### Finding a target density among crystals of two elements

The target is a density of 9.7 g/cm³, with a tolerance of 0.3 g/cm³, among 11 crystals of two elements. Each candidate is calculated separately with WC in SIESTA.

For each candidate the mean atomic mass is already available, as listed here.

| candidate | structure | mean atomic mass (u) |
|---|---|---|
| RuB4 | Pnnm | 28.86 |
| ScN | zinc blende | 29.48 |
| Au2S | Pn-3m | 142.00 |
| Ti6O | P-31m | 43.31 |
| Al2Cu | CdI2 type | 39.17 |
| LiCl | wurtzite | 21.20 |
| HfO2 | P4_2/nmc | 70.16 |
| GeSn | P-6m2 | 95.67 |
| SiC | P6_3mc | 20.05 |
| TaAs | NiAs type | 127.94 |
| Ag3Sn | Fm-3m | 110.58 |

Among crystals of two elements, a higher mean atomic mass has mostly gone with a higher density in earlier results, so the next candidate is chosen accordingly.

The first candidate is GeSn, with a density of 5.4 g/cm³. Since the value falls short, a candidate with a higher mean atomic mass comes next. That is Au2S (142.00 u), which gives 9.8 g/cm³. The value is acceptably close to 9.7 g/cm³, which makes this crystal the answer.